### Screening crystals of space group Pmm2 that contain nitrogen for a target density

9 crystals of space group Pmm2 that contain nitrogen are candidates. Goal: density 4.955 g/cm³ within 0.300 g/cm³. The density of each is computed in turn with PBEsol in Quantum ESPRESSO. Candidates and their known mean atomic mass:

```
candidate,mean atomic mass (u)
YSc2GaN4,38.1
ZrHfNb2N4,63.9
HfCrN2,64.6
Al3InP3N,37.8
BaCaIN,79.6
Ta2NbRuN4,76.5
CrMoN2,44.0
BSi2N,20.2
Al7GaN8,23.2
```

Earlier results for crystals of space group Pmm2 that contain nitrogen show that those with a higher mean atomic mass mostly have a higher density. This guides the choice of candidates.

Starting with BSi2N, the calculation gives 3.094 g/cm³. The value is too low. Al3InP3N, with a higher mean atomic mass of 37.8 u, comes next and gives 3.438 g/cm³. Below target. CrMoN2, whose mean atomic mass is higher at 44.0 u, gives 8.189 g/cm³. A straight line through the last two results puts the target at a mean atomic mass of about 39.8 u. Nearest among those left: YSc2GaN4 (38.1 u), giving 5.412 g/cm³. Outcome: no match. Expected mean atomic mass: 37.8 u to 38.1 u, based on results to date and the rule guiding the search. Untried candidates in this interval: none. Closest: YSc2GaN4, at 5.412 g/cm³. Total: four runs.